**Tuning the uniaxial stress of WMoN2 (P-3m1) by strain along [0001] under uniaxial stress**

To find the strain along [0001] under uniaxial stress at which WMoN2 (P-3m1) had a uniaxial stress of -6.582 GPa, within 0.700 GPa, a series of PBEsol calculations was run in VASP. Runs were possible at -1, -0.5, +0.5 and +1 % and at no intermediate or further settings.

At +0.5 %, the first run gave 3.356 GPa. The result up to this point had been too high. As more stretching needs more tensile stress, -0.5 % lay on the side that should correct this, and it gave -3.378 GPa.

Drawing a straight line through the last two results placed the target near -0.98 %. The closest setting available was -1 %, and it gave -6.669 GPa. That value was close enough to -6.582 GPa, and no further runs were made. In total the search took three runs.